Among 11 crystals of four elements, I looked for one with a minimum direct gap of 0.7 eV, within 0.1 eV, calculating one at a time with PBE+D3(BJ) in GPAW 26.7.0.

Here is the formation energy for each candidate, taken from earlier calculations:

| candidate | structure | formation energy (eV/atom) |
|---|---|---|
| In3SbSe4S2 | Cm | -0.492 |
| LuAgH2F2 | R3m | -1.486 |
| ScTa2BiSe8 | P2 | -0.807 |
| PtSn2SeS5 | P3m1 | -0.475 |
| CaCdH4O4 | P2/m | -1.500 |
| Ga3InSe2S2 | Pm | -0.612 |
| BiSbSe2Cl2 | P2_1/m | -0.662 |
| InCuP2Se6 | P-31c | -0.190 |
| AlInSbP | P3m1 | -0.172 |
| Zn2CdSn3O6 | P4mm | -1.087 |
| AgSbH4O4 | P2/m | -0.778 |

Earlier results for crystals of four elements show that those with a higher formation energy mostly have a smaller minimum direct gap, so I used that to guide the choice.

The first candidate was AgSbH4O4, and its minimum direct gap came out as 1.2 eV. To bring the value down, I chose In3SbSe4S2, with a higher formation energy of -0.492 eV/atom, and it gave 0.7 eV. This one fits, and the search ended after two runs.